The target is a surface energy of 0.86 J/m², within 0.04 J/m². There are 14 films that contain tin to choose from. Each is calculated in turn with MACE-MPA-0 in MACE 0.3.16. Earlier calculations report the mean nearest-neighbour distance for all candidates. The values are collected in the following table.

| candidate | crystal structure | film | mean nearest-neighbour distance (Å) |
|---|---|---|---|
| SnSe(001) | rock salt | 9.0 Å | 2.94 |
| CdCu2Sn(11-20) | P-6m2 | 8.4 Å | 2.60 |
| Ni2CuSn(100) | Ama2 | 6.4 Å | 2.56 |
| GeSnSb2(11-20) | R3m | 9.7 Å | 2.75 |
| NiCu2Sn(100) | Pmmn | 4.3 Å | 2.55 |
| Cu3AuSn4(10-10) | P-3m1 | 11.0 Å | 2.63 |
| SnSb(110) | rock salt | 4.3 Å | 2.92 |
| SnP(11-20) | P-3m1 | 4.2 Å | 2.38 |
| Sr2SnO4(110) | Cmce | 10.4 Å | 2.16 |
| MnNi2Sn(110) | Heusler | 4.2 Å | 2.54 |
| CdSnTe2(11-20) | R-3m | 8.9 Å | 2.90 |
| Si2Ge2SnC(11-20) | P3m1 | 7.6 Å | 2.16 |
| HfSnO4(001) | P2_1/c | 8.1 Å | 2.03 |
| ScTaPd2Sn2(11-20) | R3m | 4.5 Å | 2.63 |

For films that contain tin, earlier results link the mean nearest-neighbour distance and the surface energy. A larger mean nearest-neighbour distance mostly means a lower surface energy. The choice of candidates follows this rule.

For SnSb(110), the first candidate, the calculated surface energy is 0.19 J/m². Too low. A crystal with a smaller mean nearest-neighbour distance is next. MnNi2Sn(110) has 2.54 Å and gives 1.20 J/m². Since the value is too high, we move to a larger mean nearest-neighbour distance. The candidate is GeSnSb2(11-20) (2.75 Å), which gives 0.21 J/m². By a linear estimate, the target needs a mean nearest-neighbour distance of about 2.61 Å. Among the remaining crystals, CdCu2Sn(11-20) is closest at 2.60 Å. Its result is 0.68 J/m². The last two results, on a straight line, put the target near 2.54 Å in mean nearest-neighbour distance. The nearest remaining candidate, NiCu2Sn(100) (2.55 Å), gives 0.86 J/m². This matches the target of 0.86 J/m². The search stops with this crystal.